The aim is to find the biaxial strain in the (0001) plane at which Na2AgI3 (P-3m1) has a density of 4.80 g/cm³, to within 0.01 g/cm³. Calculations were performed with PBEsol using SIESTA. The search is restricted to the computed settings, namely -0.8, 0, +0.8 and +1.6 %.

Starting at 0 %, the value obtained is 4.77 g/cm³.

As stretching a crystal usually lowers its density, and the value obtained so far was too low, the search continued with −0.8 %. The result was 4.81 g/cm³.

The result is close enough to 4.80 g/cm³, so no further runs are needed. The search took two runs.